Using vdW-DF-cx in SIESTA, we calculate the effective electron mass of candidates from a set of 9 crystals that contain lead, one at a time, until one lies within 0.01 mₑ of 0.14 mₑ. We did not relax the structures with the same method. They had already been relaxed with PBEsol.

Here are the band gaps of the candidates, all from earlier calculations.

| candidate | structure | band gap (eV) |
|---|---|---|
| BaHf2PbO6 | Pmm2 | 3.490 |
| Si2SnPbO8 | Pm | 0.657 |
| BaSn3Pb2O9 | P4/mmm | 0.925 |
| Li4PbO4 | Cmcm | 1.569 |
| ZrSnPb2O6 | P4/mmm | 2.411 |
| Si3Pb3N8 | R3 | 0.311 |
| Sr2HfPbO6 | P4/mmm | 0.729 |
| Cs2GePbI6 | Fm-3m | 0.722 |
| CdPbSeS | R3m | 0.591 |

For crystals that contain lead, earlier results suggest that the band gap and the effective electron mass rise together: a larger band gap mostly means a larger effective electron mass. The choice of candidate follows this rule. The search begins with ZrSnPb2O6. Its effective electron mass is 0.26 mₑ. We are above the target. The next crystal, Li4PbO4, has a smaller band gap (1.569 eV) and gives 0.47 mₑ. The result for Li4PbO4 breaks the rule of thumb, a reminder that the band gap is not the only factor. The search continues. We are above the target. The next crystal, Si3Pb3N8, has a smaller band gap (0.311 eV) and gives 0.14 mₑ. Its value is close enough to 0.14 mₑ, which makes it the crystal we wanted. The search took three runs.